Searching crystals of space group Pm for a target formation energy

Among 11 crystals of space group Pm, we search for one whose formation energy is -0.71 eV/atom within 0.02 eV/atom. The candidates are calculated one by one with rev-vdW-DF2, using VASP. From earlier calculations, the volume per atom of each candidate is already known. The values are listed below.

| candidate | volume per atom (Å³) |
|---|---|
| Mo2TeSe2S | 21.0 |
| Ge4TeSeS2 | 23.7 |
| Pb4TeSe2S | 30.4 |
| Nb4Te7Se | 26.2 |
| ReMo3Te2SeS5 | 19.9 |
| TaMoSe4 | 21.0 |
| Pt4Te6SeS | 24.0 |
| TiSn3S8 | 22.2 |
| Bi2Sb2Te5Se | 32.9 |
| Ge3PbTe4 | 29.5 |
| Bi2Sb6SeS11 | 25.0 |

To choose among the candidates, we relied on a trend seen in earlier results for crystals of space group Pm: a larger volume per atom mostly comes with a higher formation energy.

1. First we calculate Bi2Sb2Te5Se and obtain -0.20 eV/atom.
2. To bring the value down, we take TiSn3S8, which has a smaller volume per atom (22.2 Å³). This gives -0.71 eV/atom.

This crystal therefore meets the requirement, which completes the search after two runs.